This search runs through 11 crystals that contain germanium, one calculation at a time, until one has a longitudinal speed of sound of 2.5 km/s, within 0.2 km/s. All calculations use MACE-MPA-0 in MACE. Earlier calculations already provide the mean nearest-neighbour distance of each candidate, as listed below.

\begin{tabular}{lrr}
\hline
candidate & structure & mean nearest-neighbour distance (Å) \\
\hline
Ge3PbTe2Se2 & C2/m & 2.8785 \\
CoPd2PtGe4 & Pm & 2.4494 \\
Zn4SiGe3O12 & R3 & 1.8955 \\
Si2Ge & I-4m2 & 2.3918 \\
MgGeN2 & I-42d & 1.9453 \\
Zr3GeO8 & P-43m & 1.9854 \\
CsRb5Au2Ge8 & Pmm2 & 2.9409 \\
Si3Ge & P3m1 & 2.3877 \\
Ge3Sn3N8 & Imm2 & 2.0108 \\
HfGe2SnO8 & Cm & 1.9404 \\
Zn2SiGeAs4 & Pc & 2.4256 \\
\hline
\end{tabular}

Previous results for crystals that contain germanium point to a pattern. Those with a larger mean nearest-neighbour distance tend to have a lower longitudinal speed of sound, and this pattern steers the search.

1. For Ge3PbTe2Se2, tried first, the longitudinal speed of sound is 3.2 km/s.
2. To bring the value down toward the target, we take CsRb5Au2Ge8, with a larger mean nearest-neighbour distance of 2.9409 Å. Its result is 2.5 km/s.

The value now falls within the accepted range around the target, so this is the crystal the search was after.